Dependence of the work function of HfSiTe (single layer) on biaxial strain in its plane

The aim was to find the biaxial strain in its plane for which the work function of HfSiTe (single layer) equals 4.49 eV within 0.01 eV. All runs used BLYP in VASP 6.6.1. Calculations are available only at the following settings: 0, +0.5, +1 and +2 %.

The search started at +0.5 % with a result of 4.47 eV. This is too low, and since the direction of change is not yet known, a second run was made at 0 %. It gives 4.45 eV. The straight line through the last two points meets the target at roughly +1.00 %. We therefore ran +1 %, the nearest available setting, and obtained 4.49 eV. This lies within the tolerance of the target value, and the search therefore stops here.